We look for the share of Ru replaced by Ir at which RuSe2 (Pa-3) has a formation energy of -0.2812 eV/atom, within 0.0100 eV/atom. The runs use PBEsol in VASP 6.6.1. The search is limited to 0, 25, 50, 75 and 100 %. Runs at other settings are not possible.

A first calculation at 75 % returns -0.3355 eV/atom. That is too low. We need a second point to see the trend and choose 25 %. The result is -0.4488 eV/atom. The linear estimate is about 99 %. We use 100 %, the nearest setting, and obtain -0.2874 eV/atom. That matches -0.2812 eV/atom within the tolerance, and the search is done.